Among 9 crystals that contain potassium, we look for one with a minimum direct gap of 7.006 eV ± 0.200 eV. Candidates are calculated one by one with HSE06 in Quantum ESPRESSO 7.5. All structures were taken from an earlier relaxation with r2SCAN.

The mean atomic mass of each candidate is known in advance and given below.

| candidate | mean atomic mass (u) |
|---|---|
| K2Na2I2O (I4/mmm) | 56 |
| K3P (P6_3/mmc) | 37 |
| KClO3 (R3m) | 25 |
| K3PCl6 (Fm-3m) | 36 |
| K5PS4Cl2 (Amm2) | 35 |
| KNa2CuO2 (I4mm) | 30 |
| KNbO3 (R3m) | 36 |
| Rb2KScF6 (I4/m) | 37 |
| KMgF3 (cubic perovskite) | 24 |

Earlier results for crystals that contain potassium show that those with a higher mean atomic mass mostly have a smaller minimum direct gap. This guides the choice. The first candidate is K3P, with a minimum direct gap of 0.900 eV. This is too low, so the next candidate has a lower mean atomic mass: KMgF3, at 24 u. It gives 9.885 eV. Drawing a straight line through the last two points gives a mean atomic mass of about 28 u for the target. KNa2CuO2, with 30 u, is the nearest remaining candidate and gives 3.554 eV. A linear estimate from the last two results places the target near a mean atomic mass of 27 u. The closest candidate left is KClO3, at 25 u, which yields 6.868 eV. This meets the target: KClO3 gives 6.868 eV, found after four runs.